Target: a density of 11.3 g/cm³, within 0.1 g/cm³, for CuRh (WC type). Setting varied: share of Cu replaced by Pd. Method: PBE in Quantum ESPRESSO. No setting other than 0, 33.3, 66.7 and 100 % can be run.

A first calculation at 33.3 % returns 10.9 g/cm³. Below the target, and with one run the way to go is unclear. The run at 100 % gives 11.8 g/cm³. A straight line through the two latest results meets the target near 63 %, so the next run uses 66.7 % and gives 11.3 g/cm³. This is within the tolerance, so the search ends.